Search over 13 crystals of space group R-3c for a volume per atom of 11.20 Å³ within 0.30 Å³. Method: MACE-MPA-0 in MACE 0.3.16, one candidate per run.

The mean atomic mass, already known, is listed for each candidate:

| candidate | mean atomic mass (u) |
|---|---|
| Rh2S3 | 60 |
| LiPO3 | 17 |
| Al5Mo | 38 |
| Ti2O3 | 29 |
| Zr3N2 | 60 |
| AlGaS3 | 39 |
| LaGaO3 | 51 |
| ScBiO3 | 60 |
| Al2O3 | 20 |
| AlBO3 | 17 |
| LiNbO3 | 30 |
| BaMgC2O6 | 28 |
| MgCO3 | 17 |

Earlier results for crystals of space group R-3c show that those with a higher mean atomic mass mostly have a larger volume per atom. This guides the choice.

For Zr3N2, tried first, the volume per atom comes out at 14.58 Å³.

Too high, hence Al5Mo, with mean atomic mass 38 u, which is lower. It gives 15.15 Å³.

Al5Mo moves away from the target, so mean atomic mass is not the only factor. Continuing. To come down, the search turns to a lower mean atomic mass: LiPO3 (mean atomic mass 17 u) yields 11.21 Å³.

So this crystal is the one sought.